Which of 13 crystals that contain lead has an effective hole mass of 0.437 mₑ, within 0.040 mₑ? Candidates are calculated one at a time, using LDA in the unnamed plane-wave code. Known values of the band gap, from earlier calculations, are as follows:

<table>
<tr><th>candidate</th><th>structure</th><th>band gap (eV)</th></tr>
<tr><td>LaAlSnPbO6</td><td>F-43m</td><td>3.3</td></tr>
<tr><td>Cs2ZnPbBr6</td><td>Pmm2</td><td>1.8</td></tr>
<tr><td>SrTiSnPbO6</td><td>Pmm2</td><td>2.8</td></tr>
<tr><td>Zr2SnPbO6</td><td>Pmm2</td><td>1.5</td></tr>
<tr><td>Cs2Pb2I3Cl3</td><td>Pmmm</td><td>1.2</td></tr>
<tr><td>ZrTi2Pb3O9</td><td>Cm</td><td>2.1</td></tr>
<tr><td>BaHf2PbO6</td><td>I4mm</td><td>3.4</td></tr>
<tr><td>CsPbBrCl2</td><td>P4/mmm</td><td>1.2</td></tr>
<tr><td>Mg3Pb5Te6Se2</td><td>Cm</td><td>0.5</td></tr>
<tr><td>HfSnPb2O6</td><td>C2/m</td><td>2.3</td></tr>
<tr><td>Cs2Pb2IBr2Cl3</td><td>Pmm2</td><td>1.4</td></tr>
<tr><td>HfTi2Pb3O9</td><td>Cm</td><td>2.1</td></tr>
<tr><td>Cs2CdPbBr6</td><td>Pmm2</td><td>0.5</td></tr>
</table>

Among crystals that contain lead, a larger band gap mostly goes with a larger effective hole mass. Earlier results show this. The choice of candidate follows it. The search starts with LaAlSnPbO6. The result is 1.067 mₑ. Too high. Zr2SnPbO6, with a smaller band gap of 1.5 eV, comes next. It yields 0.530 mₑ. That is too high. The next candidate has a smaller band gap: Cs2Pb2I3Cl3, at 1.2 eV. It gives 0.141 mₑ. The linear estimate calls for a band gap near 1.4 eV. The closest remaining candidate is Cs2Pb2IBr2Cl3, with 1.4 eV. The result is 0.198 mₑ. The search is complete, with four runs made in total. It did not find the wanted crystal. Its band gap should be between 1.4 eV and 1.5 eV, judging by the results and the search rule. The untried candidates all lie outside that range. Zr2SnPbO6's result of 0.530 mₑ was the closest.